Matching a target maximum zone-centre phonon frequency without LO shift among crystals of three elements

The target was a maximum zone-centre phonon frequency without LO shift of 356 cm⁻¹, within 20 cm⁻¹, among 14 crystals of three elements. Each candidate was calculated separately with PBE in VASP.

The known values of mean atomic mass for the candidates were:

| candidate | mean atomic mass (u) |
|---|---|
| Al5InN6 (R32) | 27.81 |
| HfZnO3 (R3c) | 58.37 |
| ZnPbS2 (R-3m) | 84.17 |
| GeTeO4 (Cmmm) | 44.04 |
| Al5InSb6 (P31m) | 81.69 |
| LiAgO (P6_3/mmc) | 43.60 |
| MgZn3S4 (Pmm2) | 43.59 |
| Ga3In2P5 (Imm2) | 59.37 |
| Sc3InN4 (P-43m) | 38.21 |
| MgSiN2 (R-3m) | 20.10 |
| LiAuTe (Fddd) | 110.50 |
| In3As2P (P3m1) | 87.55 |
| YGa2N3 (Immm) | 45.06 |
| Zn4Te3Se (P3m1) | 90.41 |

The choice of candidates followed earlier results for crystals of three elements, in which a higher mean atomic mass mostly came with a lower maximum zone-centre phonon frequency without LO shift.

Calculation began with Al5InSb6, whose maximum zone-centre phonon frequency without LO shift came out at 304 cm⁻¹.

The result fell short of the target, and Ga3In2P5, whose mean atomic mass was 59.37 u, was chosen for its lower mean atomic mass. It gave 354 cm⁻¹.

This crystal met the tolerance, and the search stopped after two runs.